To see where the volume per atom of Al2PN (R3m) comes to 15.014 Å³ within 0.010 Å³, I varied the strain along [1-100] under uniaxial stress and calculated each case with PBEsol in VASP. The settings available to me are -0.8, 0, +0.8 and +1.6 %, and nothing in between.

I began with 0 %, which gave 14.941 Å³.

The last result was too low, and since stretching a crystal usually gives it more volume, +1.6 % was the sensible next setting. That run gave 15.055 Å³.

Following a straight line through the last two results, I expected the target near +1.02 %. So I tried +0.8 %, the nearest setting, and got 14.989 Å³.

I could not find a setting within the tolerance. The target, 15.014 Å³, lies between what I got for +0.8 % and for +1.6 %, which are next to each other in the list. +0.8 % is closer, with 14.989 Å³, and linear interpolation suggests the target would be reached near +1.10 %.